For Al3Ga2InP6 (Pm), the biaxial strain in the (010) plane that gives a volume per atom of 22.169 Å³ within 0.020 Å³ is determined with PET-OMat-S, using UPET 0.3.1. No settings other than 0, +0.5, +1 and +1.5 % can be used for runs.

A value of 21.692 Å³ results from the initial run at 0 %.

Because stretching a crystal usually gives it more volume, and the value so far is too low, the search was moved to +0.5 %. A value of 21.845 Å³ was found.

A straight-line estimate through the last two points gives about +1.56 %. The nearest available setting is +1.5 %, and it yields 22.165 Å³.

The tolerance is met, and the search is concluded after three runs.